**Target band gap of WMoTe2Se2 (P3m1): determination of the biaxial strain in the (0001) plane**

Target: a band gap of 0.767 eV for WMoTe2Se2 (P3m1), within 0.020 eV, set by biaxial strain in the (0001) plane. Runs use GLLB-SC in GPAW. The crystal structures were relaxed beforehand with rev-vdW-DF2. Calculations are available only at -1.5, 0, +1.5 and +3 %.

Starting at 0 % gives 0.892 eV.

Since the result is too high and the direction is not yet known, a second run at +1.5 % follows, giving 0.764 eV.

The target 0.767 eV is met within the tolerance, which ends the search after two runs.